Goal: find the pressure at which the electronic permittivity of KSn2Cl5 (I4/mcm) equals 4.24 to within 0.05. Method: PBE calculations in the unnamed code. The available settings are 0, 1, 2 and 4 GPa. Values between them cannot be run.

At 0 GPa, the first run gives 3.88. The result of the first run, made at the edge of the range of settings, was below the target. This leaves settings on one side only. Of these, 2 GPa is run next, with the result 4.47. A straight line through the last two runs reaches the target at about 1.2 GPa. The nearest available setting is 1 GPa, and it gives 4.21. This is within the tolerance, so the search ends.